This entry documents a search for the share of Te replaced by Se at which BiSbTe2S (Cm) attains a lattice parameter c of 7.06 Å (tolerance 0.01 Å), using rev-vdW-DF2 in VASP 6.6.1. The search is restricted to the computed settings, namely 0, 25, 50, 75 and 100 %.

The first run, at 0 %, gives 7.35 Å. A value that is too high at the outermost setting leaves only one direction open. This was the outcome of the first run, and the search continued with 25 %, which gave 7.27 Å. On a straight line through the last two results, the target lies at approximately 91 %. At 100 %, the closest available setting, the value is 7.07 Å. With this result the target of 7.06 Å is met within the tolerance, and the search ends.